Using VASP with PBEsol, we calculate the band gap of 11 crystals that contain bismuth one at a time until one comes within 0.1 eV of 1.1 eV. We used crystal structures relaxed earlier with PBE. Below we list the mean atomic mass, which is already available for all candidates.

| candidate | structure | mean atomic mass (u) |
|---|---|---|
| CsRbTl2Bi4O8 | C2 | 99 |
| NiPdBi2 | P-3m1 | 146 |
| NbPb2BiO6 | P4/mmm | 81 |
| NaBiO2 | P6_3/mmc | 66 |
| Mg4Bi2O9 | P-3c1 | 44 |
| Ga2BiAs | P3m1 | 106 |
| AlGa3Bi2As2 | Pm | 100 |
| NaAgBi2P4Se12 | P1 | 81 |
| Y2AlBiO6 | Fm-3m | 51 |
| Cs4NbBiBr12 | R-3m | 100 |
| KSrTiBiO6 | F-43m | 48 |

Looking at earlier results for crystals that contain bismuth, a higher mean atomic mass usually comes with a smaller band gap. The search makes use of this.

Starting with NbPb2BiO6, the calculation gives 0.0 eV. The last result is too low, which points to a crystal with a lower mean atomic mass. For Mg4Bi2O9, with 44 u, we get 1.1 eV. So this crystal is the one sought, found in two runs.